Calculations with PET-OMAD-S in UPET determine the share of Ti replaced by Ta at which the volume per atom of TiB2 (P6/mmm) comes to 8.783 Å³, within 0.030 Å³. The choice of setting is restricted to 0, 33.3, 66.7 and 100 %.

The first run, at 0 %, gives 8.374 Å³. The first run sat at one end of the settings and fell short of the target. Only one side is left to search, so 33.3 % comes next, with 8.576 Å³. By a straight line through the last two results, the target lies at about 67 %. Run at the nearest setting, 66.7 %: 8.801 Å³. The result is within the tolerance, so the search stops here, after three runs.

Below, the same runs appear in the order in which they were carried out.

```
share replaced (%),volume per atom (Å³)
0,8.374
33.3,8.576
66.7,8.801
```